Search over pressure for a set band gap of KI (rock salt)

Search for the pressure that brings the band gap of KI (rock salt) to 6.31 eV, within 0.02 eV, using G0W0@LDA calculations in ABINIT 10.8.3. Geometries: taken from a prior relaxation with r2SCAN. Possible settings for the runs: 0, 1.5, 3 and 4.5 GPa only.

Began at 0 GPa and got 5.99 eV. A value below the target at the end of the range leaves only one direction open. The run with 1.5 GPa comes next and gives 6.17 eV.

Drawing a straight line through the last two points puts the target near 2.7 GPa. The closest setting on offer is 3 GPa. Result: 6.31 eV. This is close enough to 6.31 eV, so the search ends here, after three runs.